## Target Debye temperature of AgBr (zinc blende) reached through the share of Ag replaced by Cu

At which share of Ag replaced by Cu does the Debye temperature of AgBr (zinc blende) come to 98.23 K, within 0.30 K? This is determined with AM05 in SIESTA. Calculations are available for 0, 25, 50, 75 and 100 % only.

A first run at 100 % gives 173.12 K.

Since the value at the extreme setting was already too high, the search is limited to the settings on one side. 75 % is tried next and gives 112.14 K.

The setting is moved on in the same direction to 25 %, as the last step was too short. The result is 98.19 K.

The target of 98.23 K is met within the tolerance, and the search is stopped.

Interpolation between the runs places exactly 98.23 K at about 25.1 %.